# Screening crystals of two elements for a given transverse speed of sound

Question: which of 9 crystals of two elements reaches a transverse speed of sound of 3.398 km/s, within 0.080 km/s? I compute candidates one by one using PET-OMAD-S in UPET. The table below lists the mean nearest-neighbour distance of every candidate, taken from earlier calculations.

```
candidate   structure  mean nearest-neighbour distance (Å)
IrGe             Pnma                                2.480
LiAg        CsCl type                                2.691
Nb2Ag            Fmmm                                2.770
LaSe        rock salt                                3.010
VRh3       Cu3Au type                                2.654
SnC          wurtzite                                2.177
PdIr           P4/mmm                                2.710
MoO3        ReO3 type                                1.896
Ta2Mo            Fmmm                                2.712
```

Within crystals of two elements, earlier results link a larger mean nearest-neighbour distance to a lower transverse speed of sound in most cases. I let this steer the search.

1. I start with Ta2Mo, which gives 1.719 km/s.
2. That is too low, so I turn to a crystal with a smaller mean nearest-neighbour distance: SnC, at 2.177 Å. It gives 3.357 km/s.

It matches the target of 3.398 km/s, and I stop after two runs.